**Mean nearest-neighbour distance of HfPtSi2 (Pmn2_1) as a function of biaxial strain in the (001) plane**

We want to know the biaxial strain in the (001) plane at which HfPtSi2 (Pmn2_1) has a mean nearest-neighbour distance of 2.5315 Å, to within 0.0030 Å. The runs below were done with PET-OMAD-S in UPET. Results can be looked up for the settings -3.6, -2.4, -1.2 and 0 %, but not for any intermediate setting.

Starting at 0 %, we obtain 2.5728 Å. At this point the result is too high. It is known that stretching a crystal usually moves its atoms apart. The search therefore continues with -1.2 %, and the value becomes 2.5536 Å.

A straight line through the two latest points meets the target at roughly -2.6 %, so the next run is at the nearest available setting, -2.4 %. It yields 2.5317 Å. This meets the target within the tolerance. In total the search took three runs.